This section finds the pressure at which LaZn2 (P6/mmm) has a Fermi velocity of 4.33 ×10⁵ m/s, within 0.03 ×10⁵ m/s. The runs use PBEsol in VASP. Runs are available only at 0, 1, 2, 3 and 4 GPa.

Starting at 4 GPa, the value is 4.64 ×10⁵ m/s.

Too high a result at the end of the range leaves only one direction open. The first run gave such a result. The next run therefore uses 3 GPa. It yields 4.54 ×10⁵ m/s.

A linear estimate from the last two runs puts the target near 0.9 GPa. The closest available setting is 1 GPa, which gives 4.26 ×10⁵ m/s.

The results at 1 GPa and 3 GPa enclose the target. The next run is at 2 GPa, which lies between them. It gives 4.42 ×10⁵ m/s.

The best available setting is 1 GPa, with 4.26 ×10⁵ m/s. It is not within the tolerance of the target, 4.33 ×10⁵ m/s. The target falls between the results of the neighbouring settings 1 GPa and 2 GPa. Interpolating linearly between them gives about 1.4 GPa.